Search over biaxial strain in the (001) plane for a prescribed volume per atom of CaSn3 (Cu3Au type)

Target: volume per atom of CaSn3 (Cu3Au type) equal to 26.678 Å³, tolerance 0.030 Å³. Variable: biaxial strain in the (001) plane. Method: r2SCAN. Program: VASP. Runs are available only at the following settings: -0.75, 0, +0.75 and +1.5 %.

At +0.75 %, the calculated value is 26.896 Å³. As stretching a crystal usually gives it more volume, a value that is too high indicates on which side to continue. The next run uses 0 % and yields 26.666 Å³. The result agrees with the target of 26.678 Å³ within the tolerance. The search is complete after two runs. Interpolating between the calculated points, 26.678 Å³ corresponds to a setting of about +0.039 %.